Target: work function of 4.5 eV, within 0.1 eV, among 10 sheets that contain palladium. Method PBE+D3(BJ), program VASP 6.6.1, one candidate per run. For reference, the mean nearest-neighbour distance of each candidate, known from previous calculations, is tabulated here.

| candidate | form | mean nearest-neighbour distance (Å) |
|---|---|---|
| Ta2PdSe4S2 | single layer | 2.465 |
| PdAs2 | 3 layers | 2.701 |
| Ta2PdS6 | single layer | 2.405 |
| AlPd4RuI2 | 2 layers | 2.709 |
| PdBi2 | single layer | 2.962 |
| Ta2PdSe2S4 | 2 layers | 2.434 |
| Ta2PdSe6 | single layer | 2.534 |
| TaNbPdSe6 | single layer | 2.533 |
| ScPd5I2 | 2 layers | 2.741 |
| Nb2PdS6 | 2 layers | 2.400 |

Among sheets that contain palladium, earlier results indicate that a larger mean nearest-neighbour distance mostly goes with a smaller work function. The choice of candidates was guided by this. For AlPd4RuI2, taken first, the work function is found to be 4.7 eV. Too high. Next is ScPd5I2, whose mean nearest-neighbour distance is larger (2.741 Å). Result: 4.5 eV. The crystal sought is therefore this one. No further candidates were examined.